Candidates for a given shear modulus among crystals that contain phosphorus

Among 11 crystals that contain phosphorus, a crystal with a shear modulus of 37.41 GPa, within 6.00 GPa, is sought. Candidates are calculated one after the other with rev-vdW-DF2 in CP2K. The following table lists the volume per atom of the candidates, taken from earlier calculations.

```
candidate         volume per atom (Å³)
NbP (I4_1md)                     15.98
BP (zinc blende)                 11.65
AlP (wurtzite)                   20.79
In3AsP2 (I-4m2)                  27.41
TaNbP2 (Imm2)                    15.94
BP (wurtzite)                    11.76
In2BP3 (I-4m2)                   20.79
K2CuPCl6 (Fm-3m)                 23.62
Al5As3P2 (R3m)                   22.36
K2Pb2SbP (P3m1)                  35.56
BaPd2P2 (I4/mmm)                 19.34
```

For crystals that contain phosphorus, it is known from earlier results that a larger volume per atom mostly goes with a lower shear modulus. Candidates are chosen with this in mind.

A first calculation was made for K2CuPCl6, giving 16.15 GPa.

The value is too low. The search moves to a smaller volume per atom. For AlP, with 20.79 Å³, the result is 46.66 GPa.

According to a straight line through the last two results, a volume per atom of about 21.65 Å³ is needed. The nearest remaining candidate, Al5As3P2 (22.36 Å³), gave 43.33 GPa.

The result matches the target, 37.41 GPa, and this crystal is accepted. The search is completed after three runs.